Using PBE in the unnamed plane-wave code, I went through 14 crystals that contain sulfur one at a time to find one with a density of 7.2 g/cm³, allowing 0.1 g/cm³.

I already had the mean atomic mass for all candidates:

\begin{tabular}{lrr}
\hline
candidate & structure & mean atomic mass (u) \\
\hline
Zr2S3 & R32 & 55.7 \\
ZnS7 & R3m & 36.2 \\
MgS & P-3m1 & 28.2 \\
ZnBe2Te4S & Pmm2 & 78.2 \\
Na2S & antifluorite & 26.0 \\
Sc6WS & Pm-3m & 60.7 \\
K4PbS3 & P4/mmm & 57.5 \\
In2S & P-4m2 & 87.2 \\
HgS & zinc blende & 116.3 \\
Be3S2 & Imm2 & 18.2 \\
Mg4Zn3Be5S12 & P1 & 30.1 \\
ZnCd2SeS2 & P-6m2 & 72.2 \\
Mg3ZnS4 & P4/mmm & 33.3 \\
Mg4SiS2 & I4/mmm & 27.1 \\
\hline
\end{tabular}

For crystals that contain sulfur, a higher mean atomic mass had mostly gone with a higher density in earlier results. I chose candidates with that in mind.

The search began with MgS, for which I got 2.6 g/cm³. Too low, so I moved to a higher mean atomic mass and tried HgS, whose mean atomic mass is 116.3 u. The result was 7.2 g/cm³. That matched the target of 7.2 g/cm³ within the tolerance, which made this crystal the answer.